Goal: find the strain along [0001] under uniaxial stress at which SiGe (P-3m1) has a density of 3.811 g/cm³ within 0.005 g/cm³, using r2SCAN calculations in VASP. Runs are possible only at 0, +1.2, +2.4 and +3.6 %.

First run: +2.4 %, giving 3.847 g/cm³. It is known that stretching a crystal usually lowers its density. With the current value too high, that points to +3.6 %, and the run there gives 3.811 g/cm³. This falls within the tolerance, so the search for 3.811 g/cm³ ends with two runs.